We search 13 crystals of space group Pm-3m for one with a shear modulus of 73.46 GPa. A deviation of up to 6.00 GPa is accepted. Each candidate is calculated in turn with PBEsol in the unnamed plane-wave code. The table below gives the mean nearest-neighbour distance for each candidate. These values come from earlier calculations.

```
candidate	mean nearest-neighbour distance (Å)
Cr4C3N	2.024
Ca3VS4	2.734
Ti3AlGe	2.504
TaW3C4	2.183
Ca3GeP	2.880
Ca3ZnO	2.580
Sc3ZnO	2.334
LaB6	1.847
Ti3SnC	2.272
Sc3TiN4	2.196
ZrHf3N4	2.257
Ca3GeN	2.575
Ca3GeAs	2.937
```

Among crystals of space group Pm-3m, a larger mean nearest-neighbour distance mostly goes with a lower shear modulus. Earlier results show this. We use it to choose the next candidate.

The first crystal tried is Cr4C3N. The result is 138.25 GPa. The value lies above the target. So the next candidate should have a larger mean nearest-neighbour distance. We take Sc3ZnO, whose mean nearest-neighbour distance is 2.334 Å. The result is 82.10 GPa. The value is too high. We therefore choose a crystal with a larger mean nearest-neighbour distance. That crystal is Ca3GeN, with 2.575 Å. It gives 40.64 GPa. Since the result is too low, the next candidate has a smaller mean nearest-neighbour distance. It is Ti3AlGe, whose mean nearest-neighbour distance is 2.504 Å. The calculation gives 43.09 GPa. This search did not find a suitable crystal. For the target of 73.46 GPa, the wanted mean nearest-neighbour distance should lie between 2.334 Å and 2.504 Å. This range follows from the results so far and from the rule used in the search. No candidate still to be tried falls in it. The closest result in four runs was 82.10 GPa, found for Sc3ZnO.